The task was to find the biaxial strain in the (0001) plane that brought the density of HoB2 (P6/mmm) to 8.56 g/cm³, within 0.03 g/cm³. Calculations were done with MACE-MPA-0 in MACE. Runs were possible only at -2, -1, 0, +1 and +2 %.

A first run at -2 % gave 9.12 g/cm³. -1 % came next and gave 8.97 g/cm³. It was chosen because the value had been too high and stretching a crystal usually lowers its density. From a straight line through the last two points, the target lay at about +1.7 %. The run at +2 %, the nearest setting, gave 8.56 g/cm³. The value was within the tolerance, which ended the search.